# Locating the biaxial strain in the (111) plane at which TiPtGe (half-Heusler) attains a given volume per atom

The aim was to find the biaxial strain in the (111) plane for which TiPtGe (half-Heusler) has a volume per atom of 17.630 Å³, to a tolerance of 0.020 Å³. Calculations were carried out with r2SCAN in the unnamed code. Runs are available at -1, -0.5, 0, +0.5 and +1 % and at no other settings.

The search started at 0 %, where the value obtained was 17.529 Å³.

It is known that stretching a crystal usually gives it more volume. With the current value too low, the search moved to +0.5 %, where the result was 17.639 Å³.

With this value inside the tolerance, the search was concluded.